The question here is which of 10 crystals that contain copper has a minimum optical phonon frequency of 107.3 cm⁻¹ to within 5.0 cm⁻¹. We calculate the minimum optical phonon frequency candidate by candidate with PET-OMAD-S, using UPET 0.3.1. The volume per atom of each candidate is known from earlier calculations and is listed below.

| candidate | structure | volume per atom (Å³) |
|---|---|---|
| CuAgAs2S2 | Pmc2_1 | 20.742 |
| Al2CuPt | P2/m | 13.965 |
| Cu2Ag2TeSe | P4mm | 18.135 |
| Hf3Ga2Cu4 | P-62m | 15.320 |
| ScCu2 | I4/mmm | 14.524 |
| V3Cu | Cu3Au type | 12.543 |
| Sc2Nb2CuAu | Cm | 17.765 |
| GaCu7 | P2/m | 11.722 |
| NiCu3 | P-6m2 | 11.027 |
| SrCu2SiS4 | I-42m | 19.156 |

In earlier results for crystals that contain copper, candidates with a larger volume per atom mostly had a lower minimum optical phonon frequency, so we let the volume per atom steer the search. The first candidate is Cu2Ag2TeSe, with a minimum optical phonon frequency of 31.1 cm⁻¹. This is too low, so we turn to a crystal with a smaller volume per atom: Al2CuPt, whose volume per atom is 13.965 Å³. It gives 96.7 cm⁻¹. A linear estimate from the two latest results points to a volume per atom around 13.291 Å³, and V3Cu (12.543 Å³) is the nearest candidate still left. It gives 191.0 cm⁻¹. None of the candidates left untried has a volume per atom between 12.543 Å³ and 13.965 Å³, which is where the results and the search rule place the crystal we want. We therefore close the search without a match. Of all the crystals computed, Al2CuPt came nearest, at 96.7 cm⁻¹.